**Choice of biaxial strain in the (001) plane for a set volume per atom of Ti3Au (Pm-3n)**

The question is at which biaxial strain in the (001) plane the volume per atom of Ti3Au (Pm-3n) reaches 15.82 Å³, within 0.03 Å³. Calculations with PBEsol in VASP 6.6.1 answer it. Runs are available only at the following settings: -0.8, 0, +0.8 and +1.6 %.

The first run, at 0 %, gives 15.97 Å³. The value so far is too high. It is known that stretching a crystal usually gives it more volume. The next setting is chosen on the side this points to. That setting is -0.8 %. It gives 15.80 Å³.

The result matches the target of 15.82 Å³ within the tolerance. The search stops after two runs. A value of exactly 15.82 Å³ is expected near -0.706 %, by interpolation between the runs.